The task is to find, among 13 indium vacancies, one with a defect formation energy of 5.3 eV, within 0.2 eV. Candidates are calculated one by one with PBEsol in VASP.

We start from known values. Earlier calculations give the following outward shift of the neighbours for the candidates:

```
candidate,crystal structure,defect,mean outward shift of neighbours (Å)
In2SbP,R3m,"In vacancy (next to 1 P and 3 Sb), cell of 31 atoms",-0.488
ScInN2,P2/m,"In vacancy (site 1 of 2), cell of 23 atoms",0.094
Al2InSb3,Imm2,"In vacancy, cell of 29 atoms",-0.441
In3AsPN,Imm2,"In vacancy (next to 2 N and 2 P), cell of 29 atoms",-0.193
AlInAs2,P-4m2,"In vacancy, cell of 31 atoms",-0.323
Al4In2PN5,P3m1,"In vacancy (4-fold site), cell of 35 atoms",0.121
In4CuAg,I422,"In vacancy, cell of 23 atoms",-0.052
In6SbAs2P3,P-4m2,"In vacancy (site 2 of 3), cell of 23 atoms",-0.504
GaInBiSb,R3m,"In vacancy, cell of 27 atoms",-0.531
ScAl3In2N6,P31m,"In vacancy, cell of 35 atoms",0.022
Y2ScInN4,R3m,"In vacancy, cell of 31 atoms",0.118
Sc5In2N7,C2/m,"In vacancy, cell of 27 atoms",0.102
YIn3N4,Pm-3m,"In vacancy, cell of 31 atoms",0.188
```

Earlier data on indium vacancies help here. Those with a larger outward shift of the neighbours tend to have a higher defect formation energy. So the outward shift of the neighbours points to the next candidate.

The In vacancy in In4CuAg is calculated first. It gives 0.8 eV.

The last result is too low. So a crystal with a larger outward shift of the neighbours is next: the In vacancy in Al4In2PN5, with 0.121 Å. It gives 5.1 eV.

That is close enough to 5.3 eV. This crystal is the answer.